Finding a target band gap among sheets that contain sulfur

Out of 12 sheets that contain sulfur, we look for a crystal whose band gap comes to 1.52 eV, allowing 0.04 eV. Its band gap is computed candidate by candidate with revTPSS in VASP.

Earlier calculations give the mean nearest-neighbour distance of each candidate, and these values are listed in the table below.

\begin{tabular}{lr}
\hline
candidate & mean nearest-neighbour distance (Å) \\
\hline
W2MoSe2S4 & 2.427 \\
PbS & 2.682 \\
HfSeS & 2.576 \\
ZrSeS & 2.608 \\
Ge2Bi2S5 & 2.720 \\
W2MoTe3Se2S & 2.546 \\
W2MoTe2Se2S2 & 2.495 \\
Pb2SeS & 2.742 \\
PtSeS & 2.437 \\
In2SeS & 2.596 \\
WMoS4 & 2.402 \\
Cd2SeS & 2.692 \\
\hline
\end{tabular}

Earlier results for sheets that contain sulfur show that those with a larger mean nearest-neighbour distance mostly have a smaller band gap. This trend guides the choice of which candidate to try next. Our first calculation is for PtSeS, and it returns a band gap of 1.62 eV. Since the value lies above the target, we turn to a crystal with a larger mean nearest-neighbour distance, namely W2MoTe2Se2S2 with 2.495 Å, and obtain 1.54 eV. With that, the search is over, since this crystal matches the target within the tolerance after two runs.